The question is which of 14 crystals of space group Pmmm reaches a transverse speed of sound of 3.332 km/s, with a tolerance of 0.050 km/s. SevenNet-l3i5 calculations in SevenNet test one candidate at a time. Already available for each candidate is its mean atomic mass, as follows.

| candidate | mean atomic mass (u) |
|---|---|
| Cd3CS | 76.26 |
| Sr5CdO6 | 53.88 |
| Fe6Co5Pd | 61.35 |
| Hf2SiSnO8 | 52.65 |
| CoNiPt2 | 126.95 |
| Al8Co3Ni5 | 42.88 |
| Nb3VO8 | 38.14 |
| Fe2CoNi | 57.33 |
| Fe3Ni7PdPt | 73.32 |
| Sc2ZrAs2S2 | 56.44 |
| Al4CoNi2Cu | 43.47 |
| ZrTi2WO8 | 41.57 |
| Ni7PdPtRu3 | 84.63 |
| MnFe2Co5Pt4 | 103.47 |

Earlier results for crystals of space group Pmmm show that those with a higher mean atomic mass mostly have a lower transverse speed of sound, and this guides the choice. Sc2ZrAs2S2 comes first. Its transverse speed of sound is 3.105 km/s. That is too low, so a crystal with a lower mean atomic mass comes next: Al4CoNi2Cu, with 43.47 u. It gives 2.746 km/s. With Al4CoNi2Cu, the result moves away from the target despite its mean atomic mass. The rule of thumb is only a guide, and the search continues. Since the value is too low, Nb3VO8 follows, with its lower mean atomic mass of 38.14 u. The result is 3.359 km/s. It is therefore the crystal that was sought, and no further candidates need checking.